### Matching a required density within crystals with the fluorite structure

Target: density of 3.85 g/cm³ (tolerance 0.30 g/cm³). Candidates: 14 crystals with the fluorite structure. Method: r2SCAN, GPAW, one candidate per run.

Known values of mean atomic mass for all candidates:

| candidate | mean atomic mass (u) |
|---|---|
| LuI2 | 142.9 |
| NiW2 | 142.1 |
| SbO2 | 51.3 |
| SnO2 | 50.2 |
| TiH2 | 16.6 |
| LiAl2 | 20.3 |
| FeCu2 | 61.0 |
| WSi2 | 80.0 |
| MoSi2 | 50.7 |
| ZrH2 | 31.1 |
| CaBr2 | 66.6 |
| HfH2 | 60.2 |
| CoCu2 | 62.0 |
| HfO2 | 70.2 |

The choice of the next candidate follows a trend seen in earlier results for crystals with the fluorite structure: a higher mean atomic mass mostly comes with a higher density.

The search starts with WSi2, which gives 7.90 g/cm³. The value is too high. ZrH2, whose mean atomic mass is lower at 31.1 u, is calculated next and gives 5.62 g/cm³. The result exceeds the target. The next choice, TiH2, has a lower mean atomic mass of 16.6 u and gives 3.88 g/cm³. This crystal fits the search, which ends after three runs.